## Screening crystals that contain platinum for a target minimum direct gap

Which of 12 crystals that contain platinum has a minimum direct gap of 0.99 eV, within 0.04 eV? We calculate the minimum direct gap one candidate at a time with LDA in FLEUR. Before the calculations, the structures were relaxed using rev-vdW-DF2. The mean atomic mass is already known for each candidate and is listed below.

\begin{tabular}{lr}
\hline
candidate & mean atomic mass (u) \\
\hline
PtSnS4 (P3m1) & 74 \\
Pt2SeS3 (P3m1) & 94 \\
HfPtS4 (P2/m) & 84 \\
HfPtSe4 (P2\_1/m) & 115 \\
PtSn2Se2S4 (P-3m1) & 80 \\
ZnPtO2 (P4/nmm) & 73 \\
PtSn3Se8 (C2/m) & 99 \\
PtAsF (P3m1) & 96 \\
PtSn2SeS5 (P3m1) & 75 \\
PtSnSe4 (P2\_1/m) & 105 \\
PtSO (P3m1) & 81 \\
PtSnSe3S (C2/m) & 97 \\
\hline
\end{tabular}

In earlier results for crystals that contain platinum, candidates with a higher mean atomic mass were mostly those with a smaller minimum direct gap. This informs which one we try next.

The first candidate is PtSnSe4, with a minimum direct gap of 0.25 eV. The result is below the target. Next is PtSn2SeS5, with a lower mean atomic mass of 75 u, giving 1.11 eV. By a linear estimate the target lies at a mean atomic mass of about 79 u. PtSn2Se2S4 (80 u) is the nearest candidate left and gives 1.00 eV. This crystal is the one we were looking for, and the search ends here after three runs.